Calculations with r2SCAN+rVV10 in VASP determine the maximum atomic spin moment of 13 crystals of space group R-3, one at a time, until one comes to 4.39 μB, within 0.10 μB.

The following values of mean nearest-neighbour distance come from earlier calculations on the candidates.

| candidate | mean nearest-neighbour distance (Å) |
|---|---|
| La2FeBiO6 | 2.13 |
| CrBr3 | 2.50 |
| VCl3 | 2.38 |
| NiPSe3 | 2.27 |
| Mn3WO6 | 1.97 |
| MnCl3 | 2.38 |
| CrCl3 | 2.34 |
| Mn3MoO6 | 1.97 |
| CrSiTe3 | 2.53 |
| TiCl3 | 2.41 |
| Mn3TeO6 | 1.98 |
| CrSiS3 | 2.21 |
| CrSiSe3 | 2.34 |

Among crystals of space group R-3, a larger mean nearest-neighbour distance has mostly gone with a smaller maximum atomic spin moment in earlier results. The search uses this to pick the next candidate.

First, MnCl3 is calculated: 3.88 μB. This is too low, so a crystal with a smaller mean nearest-neighbour distance is next: NiPSe3, at 2.27 Å. It gives 1.29 μB. Contrary to the rule, NiPSe3 leads away from the target. The mean nearest-neighbour distance alone does not decide the outcome, and the search continues. With the value too low, the next candidate is Mn3WO6, with a smaller mean nearest-neighbour distance (1.97 Å). It yields 4.48 μB. This is the crystal that was looked for, and the search ends.